**Adjusting thickness of a film with (11-20) faces to reach a set mean nearest-neighbour distance for MgZnO2 (R3m)**

At which thickness of a film with (11-20) faces does the mean nearest-neighbour distance of MgZnO2 (R3m) come to 1.923 Å, within 0.002 Å? This is determined by calculations with r2SCAN in VASP. The available settings are limited to 4.9, 6.5, 8.1 and 9.7 Å, and no runs are possible in between.

Run 1 at 8.1 Å: 1.916 Å. Since the value is too low and one run does not show the trend, the next run is at 9.7 Å. Result: 1.923 Å. The search ends here, since the result is close enough to the target. Total: two runs.